Calculations with SIESTA at the PBE level are employed to determine the pressure at which the density of TiTaAl2 (Pmmm) equals 7.24 g/cm³ within 0.02 g/cm³. Only the settings 0, 1.5, 3 and 6 GPa are accessible to the calculations, which restricts the comparison to these points.

At 0 GPa, the initial calculation yields 7.10 g/cm³.

The result so far was too low, and since pressure raises the density, the next run used 3 GPa, which gave 7.25 g/cm³.

As this result falls within the tolerance around the target of 7.24 g/cm³, the search stopped at this point.

Interpolated between the runs, the setting for a value of precisely 7.24 g/cm³ is about 2.80 GPa.